**Adjustment of biaxial strain in the (001) plane toward a set in-plane stress for Sr3Zr3In2N2 (P-4m2)**

This search sought the biaxial strain in the (001) plane giving Sr3Zr3In2N2 (P-4m2) an in-plane stress of -2.2 GPa, within 0.4 GPa. All runs used PBEsol with Quantum ESPRESSO. Runs were possible only at -2.4, -1.2, +1.2 and +2.4 %.

Run 1 was made at +2.4 % and gave 3.4 GPa. The value so far was too high. Since more stretching needs more tensile stress, the next run used +1.2 %, which gave 1.8 GPa.

The value approached the target without reaching it, so -1.2 % was tried next. It returned -2.1 GPa. The tolerance was met at this point, and the search for -2.2 GPa was complete.